Here we search for one setting. What pressure brings the volume per atom of TaNbN2 (Pmm2) to 10.753 Å³? We accept any result within 0.008 Å³. The runs use MACE 0.3.16 with MACE-MPA-0. Runs are possible at 0, 1.5, 3 and 6 GPa, and at no other setting.

Our starting point is 0 GPa. There the value is 10.904 Å³. We are too high at the moment. Recall that pressure lowers the volume per atom. This points us to 1.5 GPa, which gives 10.864 Å³.

A linear estimate from the last two runs puts the target near 5.7 GPa. We take the closest setting we have, 6 GPa. The result is 10.752 Å³. This is close enough to the target of 10.753 Å³. We stop here.